# Which of the crystals that contain tantalum has the wanted elastic constant C33

The task is to find, among 15 crystals that contain tantalum, one whose elastic constant C33 is 324 GPa to within 10 GPa. Each candidate is calculated separately with PET-OMAD-S in UPET 0.3.1.

From earlier calculations we know the formation energy of each candidate. These values are collected below.

| candidate | formation energy (eV/atom) |
|---|---|
| HfTaVC2 (R3m) | -0.6149 |
| TaNb2VC4 (I-4m2) | -0.5765 |
| TiTaN2 (P-6) | -1.4866 |
| HfTaNb2C2 (P3m1) | -0.6025 |
| Ta3ZnMo3Ge (R3) | -0.1383 |
| TiTaN (P31m) | -1.3317 |
| TaV4Si3 (I4/mcm) | -0.5550 |
| HfTa2CN2 (P3m1) | -1.1977 |
| Ta3Al2Si2C3 (R3m) | -0.3472 |
| Ta2NbRu3 (P4/mmm) | -0.2725 |
| HfTaC (R3m) | -0.6381 |
| TaW2Mo (P4/mmm) | -0.0562 |
| TaWGe2 (R-3m) | 0.4157 |
| Ta2Nb2VN5 (P-6m2) | -1.3343 |
| Ta2VC3 (P-3m1) | -0.6142 |

Among crystals that contain tantalum, a higher formation energy mostly goes with a lower elastic constant C33, according to earlier results. We use this to choose the next candidate.

The search starts with HfTaVC2, which gives 396 GPa. This is too high, so the next candidate should have a higher formation energy: Ta3Al2Si2C3, with -0.3472 eV/atom. It gives 332 GPa. This crystal meets the target of 324 GPa within the tolerance, so it is the one we wanted.